# Crystals that contain oxygen: search for a set shear modulus

Among 15 crystals that contain oxygen, a crystal with a shear modulus of 64 GPa, within 3 GPa, was sought. Candidates were calculated one after another with SevenNet-l3i5 in SevenNet 0.13.0.

Earlier calculations had already given the formation energy of every candidate. These values were as follows.

| candidate | structure | formation energy (eV/atom) |
|---|---|---|
| Ti3InO6 | R3 | -2.5215 |
| Mg2Pt3O8 | R-3m | -1.1619 |
| Mg4NbInO8 | I-4 | -2.3489 |
| BaZr2PbO6 | Amm2 | -2.8216 |
| SrCaSn2O6 | Fm-3m | -2.1163 |
| MgZn2CdO4 | Amm2 | -1.5826 |
| SiAs2O5 | Cmc2_1 | -1.6961 |
| LaZnSbO | P4/nmm | -1.7679 |
| ScAlGaInO6 | R3 | -2.4393 |
| Na2TaNbO6 | P4/m | -2.5257 |
| Ba2ZrPbO6 | Fm-3m | -2.4742 |
| CaTi2GeO6 | Fm-3m | -2.5157 |
| ScInSiGeO7 | C2 | -2.3866 |
| AlGaCu2O4 | Imm2 | -1.7008 |
| SrHf2PbO6 | Fm-3m | -2.9567 |

In earlier results for crystals that contain oxygen, those with a higher formation energy had mostly shown a lower shear modulus. The candidates were selected on this basis.

First, SiAs2O5 was calculated, giving 39 GPa. The result fell short of the target, and Mg4NbInO8, whose formation energy was -2.3489 eV/atom, was chosen for its lower formation energy. It gave 29 GPa. Contrary to the rule of thumb, Mg4NbInO8 gave a result further from the target. The formation energy evidently did not decide everything, and the search continued. A result that low called for a lower formation energy. The next candidate, SrHf2PbO6, with a formation energy of -2.9567 eV/atom, gave 89 GPa. Following a straight line through the two latest results, the target lay at a formation energy of about -2.7035 eV/atom. BaZr2PbO6, at -2.8216 eV/atom, was the nearest of those left and gave 63 GPa. This was the crystal that had been looked for, and the search ended.